### Adjusting the strain along [001] under uniaxial stress to set the volume per atom of Ga3AlAs4 (Cm)

In this section, the strain along [001] under uniaxial stress was sought at which the volume per atom of Ga3AlAs4 (Cm) reached 23.69 Å³ to within 0.02 Å³. The runs were made with GFN1-xTB in tblite 0.8.0. Only the settings 0, +1.5, +3 and +4.5 % were open to calculation.

The value obtained in the first run, at 0 %, was 23.40 Å³. So far the result had been too low. It is known that stretching a crystal usually gives it more volume. The search therefore moved to +1.5 %, and this gave 23.54 Å³.

A straight line through the last two runs reached the target at about +3.1 %. The nearest available setting was +3 %, which gave 23.69 Å³. The result was therefore close enough to the target of 23.69 Å³, and no further runs were made.